We have 11 chlorine-doped crystals. We want one with a substitution energy of 0.30 eV, give or take 0.06 eV. Each candidate is calculated separately with PET-OMAD-S+D3(BJ) in UPET.

From earlier calculations, we already know the distance to the site's neighbours of each candidate. Here they are.

| candidate | crystal structure | defect | mean distance to neighbours (Å) |
|---|---|---|---|
| Cd4Hg2SeS5 | Cm | Cl-doped, cell of 36 atoms | 2.75 |
| Cd2SeS | R-3m | Cl-doped, cell of 28 atoms | 2.84 |
| HfSe2 | CdI2 type | Cl-doped, −0.75% biaxial strain in the (0001) plane, cell of 27 atoms | 2.65 |
| GaS | R-3m | Cl-doped, +2.4% biaxial strain in the (0001) plane, cell of 64 atoms | 2.55 |
| WS2 | P6_3/mmc | Cl-doped, cell of 24 atoms | 2.45 |
| Mg2SeS | R3m | Cl-doped, cell of 32 atoms | 2.60 |
| Hg4Te3S | P-43m | Cl-doped, cell of 32 atoms | 2.88 |
| Bi2Sb2Se3S3 | R3m | Cl-doped, cell of 30 atoms | 3.05 |
| Sb2Te2Se | C2/m | Cl-doped, cell of 30 atoms | 3.11 |
| Mo2SeS3 | P3m1 | Cl-doped, cell of 24 atoms | 2.45 |
| MgZnCdTe3 | P6_3mc | Cl-doped, cell of 36 atoms | 2.75 |

Earlier results give us a hint for chlorine-doped crystals. Those with a larger distance to the site's neighbours mostly have a lower substitution energy. We let this guide the choice.

Take Cl-doped WS2 first. It gives 1.00 eV. That is too high. So we want a crystal whose distance to the site's neighbours is larger. We take Cl-doped HfSe2, with a distance to the site's neighbours of 2.65 Å. It gives −0.80 eV. The last two results define a straight line. That line reaches the target near a distance to the site's neighbours of 2.53 Å. So we take Cl-doped GaS, at 2.55 Å, and get 0.43 eV. A linear estimate from the last two points says the distance to the site's neighbours should be about 2.56 Å. The closest remaining candidate is Cl-doped Mg2SeS, with 2.60 Å. Its result is −0.09 eV. Start with the rule that guided the search. Combined with our results, it says the distance to the site's neighbours should lie between 2.55 Å and 2.60 Å. Then compare that with the candidates still untried. There is no overlap. The nearest we came was 0.43 eV, for Cl-doped GaS. So we stop here without finding the crystal we wanted.